Which of 11 crystals of four elements has an estimated Vickers hardness of 14.1 GPa, within 0.3 GPa? We calculate the estimated Vickers hardness with PET-OMAD-S in UPET, one candidate at a time. The table below gives the bulk modulus for each candidate, taken from earlier calculations.

| candidate | structure | bulk modulus (GPa) |
|---|---|---|
| SiGeSnN4 | I2_12_12_1 | 173 |
| Al6As2PN3 | P31m | 106 |
| Al3Ga3InN7 | Cm | 178 |
| AlGa2In2P5 | R3m | 72 |
| GaIn2SbAs2 | I-4m2 | 49 |
| Al3GaIn4N8 | P3m1 | 157 |
| Al2Ga2SbAs3 | P-4m2 | 59 |
| AlInSbAs | P3m1 | 52 |
| AlGa4As2P3 | Cm | 73 |
| AlB4Sb3As2 | Imm2 | 97 |
| Ga8SbP5N2 | R3m | 84 |

For crystals of four elements, earlier results suggest that the estimated Vickers hardness is mostly higher where the bulk modulus is higher. We use this as a guide.

Starting with AlB4Sb3As2, we obtain 9.2 GPa. This is too low, so we move to a crystal with a higher bulk modulus: SiGeSnN4, with 173 GPa. It gives 11.5 GPa. Since the result is below the target, the next candidate should have a higher bulk modulus. We choose Al3Ga3InN7 (178 GPa), which gives 14.0 GPa. With this result inside the tolerance, the search stops here, after three runs.